The question was which of 10 crystals that contain oxygen would reach a density of 3.9 g/cm³, to within 0.1 g/cm³. To answer it, the density was calculated for one candidate after another with MACE-MPA-0+D3(BJ), using MACE. The mean atomic mass of each candidate was already known and is listed in the following table.

| candidate | structure | mean atomic mass (u) |
|---|---|---|
| Mg2Zn4Ga3InO12 | Pm | 38 |
| BaSrCu4O4 | I-4m2 | 54 |
| ZnCdGeO4 | Pmma | 45 |
| NbBiO4 | P-1 | 61 |
| BaO | rock salt | 77 |
| ZrHfTiSiO8 | I-4m2 | 39 |
| Hg6Si2O7 | C2/m | 91 |
| MgSc4ZnO8 | F-43m | 28 |
| Mg2Zn5CdO8 | Pm | 38 |
| Ba3Ti2SnO9 | Pmm2 | 51 |

Among crystals that contain oxygen, a higher mean atomic mass had mostly come with a higher density in earlier results, so this trend was followed when picking candidates.

The first candidate was Mg2Zn5CdO8, with a calculated density of 5.1 g/cm³. The value was too high. The next candidate therefore had a lower mean atomic mass: MgSc4ZnO8, with 28 u, which gave 3.9 g/cm³. This matched the target of 3.9 g/cm³, and the search was stopped.